The task is to find the biaxial strain in the (111) plane that brings the density of InAs (zinc blende) to 5.271 g/cm³, within 0.005 g/cm³, with CHGNet 0.3.0 calculations in the chgnet package. Calculations are available only at -1.2, 0, +1.2 and +2.4 %.

The first run, at 0 %, gives 5.321 g/cm³. The value so far is too high. Since stretching a crystal usually lowers its density, the next setting is +1.2 %, which gives 5.270 g/cm³. This falls within the tolerance, which concludes the search. An interpolation between the runs places exactly 5.271 g/cm³ at about +1.18 %.